Sought: one of 10 sheets that contain sulfur with an electron affinity of 4.49 eV, within 0.05 eV. Candidates are calculated one at a time with LDA in Quantum ESPRESSO 7.5. The crystal structures had been relaxed with PBE+D3(BJ) before these calculations.

Values of the band gap, taken from earlier calculations, are listed for all candidates.

```
candidate,form,band gap (eV)
W2Se3S,2 layers,1.280
In4Te2SeS,single layer,1.297
PtSnSe2S2,2 layers,0.407
ZrHf3Se4S4,2 layers,0.443
Sb2S3,2 layers,1.099
Sb2S2IBr,single layer,1.685
HfPtS4,2 layers,0.896
MgAl2S4,2 layers,1.907
GeSnS4,2 layers,0.702
MoS2,2 layers,1.136
```

Within sheets that contain sulfur, earlier results show band gap and electron affinity mostly moving in opposite directions, a larger band gap with a smaller electron affinity. This guides the search.

GeSnS4 is calculated first and gives 5.93 eV. This is too high, so the next candidate has a larger band gap: Sb2S2IBr, with 1.685 eV. It gives 4.20 eV. The value falls short of the target, so the next candidate has a smaller band gap. W2Se3S, at 1.280 eV, gives 4.22 eV. The result lies below the target, so Sb2S3 is tried next, as its band gap is smaller (1.099 eV). It gives 4.48 eV. This meets the target within the tolerance, so the search ends here with this crystal.